# NiPtGe (Pmmn): control of the lattice parameter b by variation of the share of Ni replaced by Cu

The aim is to identify the share of Ni replaced by Cu for which the lattice parameter b of NiPtGe (Pmmn) equals 3.682 Å to within 0.004 Å. This is addressed by calculations with the unnamed code at the PBEsol level. The set of settings for which runs are possible is limited to 0, 8.33, 12.5 and 25 %.

A first run at 12.5 % gives 3.708 Å. This value is too high. Since a single run does not show in which direction the setting must be changed, a second calculation is performed at 8.33 %, which gives 3.707 Å. The change moved the result towards the target without reaching it, so the setting is advanced further to 0 %. This gives 3.679 Å. The target value, 3.682 Å, is thus reached within the tolerance, and the search was stopped. Interpolating between the results, a value of exactly 3.682 Å corresponds to a setting of approximately 0.89 %.

A complete list of the runs, arranged in the sequence in which they were carried out, is given in the table below.

\begin{tabular}{lr}
\hline
share replaced (\%) & b (Å) \\
\hline
12.5 & 3.708 \\
8.33 & 3.707 \\
0 & 3.679 \\
\hline
\end{tabular}